Which of these 11 crystals of space group Amm2 has a mean nearest-neighbour distance of 2.485 Å, within 0.020 Å? We calculate the mean nearest-neighbour distance one candidate at a time with PBE in Quantum ESPRESSO 7.5. Each candidate's mean atomic mass is known in advance, and the list is below.

```
candidate   mean atomic mass (u)
RuWO5                      52.13
Co5Ir                      81.15
BaCu2PbO4                  66.95
NiIrGe                    107.85
NaLaTi2S6                  45.00
NaLaTi2O6                  35.36
NaLaTi2Se6                 73.15
NbAlPb2O6                  63.03
In4AsP3                    78.39
NaLiTa2O6                  48.78
Ca2HfSnO6                  47.34
```

Among crystals of space group Amm2, a higher mean atomic mass has mostly gone with a larger mean nearest-neighbour distance in earlier results, so that is our guide here. Our first calculation, for NaLaTi2S6, gives 2.428 Å. Since we fell short, the next candidate is NaLiTa2O6, whose mean atomic mass is higher at 48.78 u. It comes out at 1.987 Å. The rule of thumb did not hold for NaLiTa2O6, whose result is further from the target. Other factors besides the mean atomic mass play a part, so we keep going. Since we fell short, the next candidate is Co5Ir, whose mean atomic mass is higher at 81.15 u. It comes out at 2.489 Å. So this is the crystal we were looking for, and the search ends after three runs.